At which shear strain between [11-20] and [1-100] does the mean nearest-neighbour distance of B2PN (P3m1) come to 1.6903 Å, within 0.0020 Å? I tried to answer this with RPBE calculations in VASP 6.6.1. Only the following settings could be computed: 0, +1.8, +3.6 and +5.4 %.

At +5.4 %, the result is 1.6856 Å.

Because I had started at an extreme setting and fallen short, there was only one direction left to go. I moved to +1.8 % and obtained 1.7012 Å.

A straight line through the last two runs reaches the target at about +4.3 %. The nearest setting available is +3.6 %, and it gives 1.6934 Å.

In the end no setting did the job. +3.6 % and +5.4 % are neighbours in the range, and the target of 1.6903 Å lies between their results, but neither lands within the tolerance. The closer of the two is +3.6 %, with 1.6934 Å. A straight line between them would reach the target at about +4.3 %.

For completeness, here are all the runs described above, in the order I made them.

\begin{tabular}{lr}
\hline
strain (\%) & mean nearest-neighbour distance (Å) \\
\hline
5.4 & 1.6856 \\
1.8 & 1.7012 \\
3.6 & 1.6934 \\
\hline
\end{tabular}